Among 9 crystals of space group Pmn2_1, which one has a density of states near the Fermi level of 0.300 states/eV per atom, to within 0.005 states/eV per atom? Each candidate is calculated in turn with PW91, using FLEUR. The crystal structures had been relaxed with PBEsol before these calculations were carried out.

For every candidate, the mean atomic mass is already known and is given in the following table.

\begin{tabular}{lr}
\hline
candidate & mean atomic mass (u) \\
\hline
NiPdGe2 & 77.59 \\
TiMnSi2 & 39.74 \\
HfMnSi2 & 72.40 \\
NiPtSiGe & 88.62 \\
PdPtSiGe & 100.55 \\
NiPdSiGe & 66.46 \\
NiPtSi2 & 77.49 \\
CuAg2Sn & 99.50 \\
PdPtSi2 & 89.42 \\
\hline
\end{tabular}

For crystals of space group Pmn2_1, previous calculations suggest that as the mean atomic mass rises, the density of states near the Fermi level tends to fall. We choose the next candidate on that basis.

We start with NiPdGe2. Its density of states near the Fermi level is calculated to be 0.308 states/eV per atom. This is too high, so the next candidate should have a higher mean atomic mass: NiPtSiGe, with 88.62 u. It gives 0.303 states/eV per atom. That is within the tolerance, so the search ends here after two runs.